### Searching crystals that contain gallium for a target effective hole mass

The question is which of the 11 crystals that contain gallium reaches an effective hole mass of 0.683 mₑ within 0.020 mₑ. Each candidate gets its own calculation with LDA in SIESTA.

Earlier calculations provide the minimum direct gap of every candidate. The table shows them.

| candidate | minimum direct gap (eV) |
|---|---|
| Ga2BSbAs2 (P3m1) | 0.860 |
| Al2GaN3 (P3m1) | 3.270 |
| Ga4TeSe3 (P6_3mc) | 0.382 |
| Ga2In3As2P3 (Imm2) | 0.499 |
| Ga3In2P5 (R3m) | 0.883 |
| MgTiGaIr (F-43m) | 1.209 |
| Ga2In3P5 (I-4m2) | 0.969 |
| Ga2InAs2P (Imm2) | 0.297 |
| YGa5N6 (P-3m1) | 0.703 |
| Ga3InSe2S2 (P3m1) | 0.869 |
| Ga2SeS (C2/m) | 1.040 |

Earlier results for crystals that contain gallium show that a larger minimum direct gap mostly goes with a larger effective hole mass. This guides the choice among the candidates. The first calculation, for Ga4TeSe3, gives 0.121 mₑ. The value is too low. So the next pick is MgTiGaIr, whose minimum direct gap is larger, at 1.209 eV. It gives 0.696 mₑ. This crystal meets the target of 0.683 mₑ. The search stops here.